We search 13 films that contain germanium for an ionisation energy of 9.06 eV, allowing 0.20 eV either way. One candidate at a time, the ionisation energy is calculated with HSE06@PBE in GPAW 26.7.0. For the geometry, we relied on structures that had already been relaxed with r2SCAN.

The table below gives the band gap for each candidate, taken from earlier calculations.

| candidate | crystal structure | film | band gap (eV) |
|---|---|---|---|
| GeSiC2(100) | P-4m2 | 11.0 Å, H-capped | 2.78 |
| GeSnO4(001) | I4_1/a | 10.7 Å | 3.02 |
| Al4GeO8(001) | C2/m | 22.8 Å | 3.99 |
| CsGeBr2Cl(010) | Cm | 4.0 Å | 4.34 |
| Si4GeSn(010) | Imm2 | 12.0 Å, H-capped | 1.04 |
| Al2Ge2O7(001) | C2/c | 9.1 Å | 5.40 |
| Ge2SnN4(010) | P2_1/m | 4.8 Å | 0.92 |
| CdGeP2(110) | I-42d | 6.1 Å | 1.27 |
| Si3Ge2Sn(11-20) | P3m1 | 8.1 Å, H-capped | 1.80 |
| SiGe3(010) | Imm2 | 19.6 Å, H-capped | 0.88 |
| GeSnTeSe(11-20) | R3m | 10.5 Å | 0.86 |
| Si2Ge(100) | Imm2 | 7.8 Å, H-capped | 1.89 |
| GeTe(11-20) | R3m | 10.4 Å | 1.02 |

Among films that contain germanium, a larger band gap usually goes with a higher ionisation energy, according to earlier results. This helps us decide which candidate to try next.

The search opens with CsGeBr2Cl(010), whose calculated ionisation energy is 6.41 eV. The result is below the target. We therefore move to a larger band gap and try Al2Ge2O7(001) (5.40 eV), which gives 9.25 eV. So this crystal is the one we were searching for, and we can stop here.